Which share of As replaced by P brings the density of ScAs (rock salt) to 4.860 g/cm³? We accept anything within 0.070 g/cm³. To find out, we run PBEsol in Quantum ESPRESSO 7.5. There are runs at 0, 25, 50, 75 and 100 %. Those are the only settings we can use.

The search begins at 100 %, which gives 3.490 g/cm³. At the extreme setting used first, the computed value is too low. The remaining settings lie on a single side, and 75 % is taken next. It gives 3.900 g/cm³. From a straight line through the last two runs, the target sits at roughly 16 %. Running at 25 %, the closest option, gives 4.664 g/cm³. The value improved but has not reached the target. So we continue to 0 %, which gives 5.021 g/cm³. So no available setting meets the target of 4.860 g/cm³. The neighbours 0 % and 25 % bracket it. Both results miss the tolerance. The nearer one is 0 %, giving 5.021 g/cm³. A linear estimate puts the target at about 11 %.

This table puts every run from the text in one place. It keeps the order in which they ran.

```
share replaced (%)  density (g/cm³)
100                           3.490
75                            3.900
25                            4.664
0                             5.021
```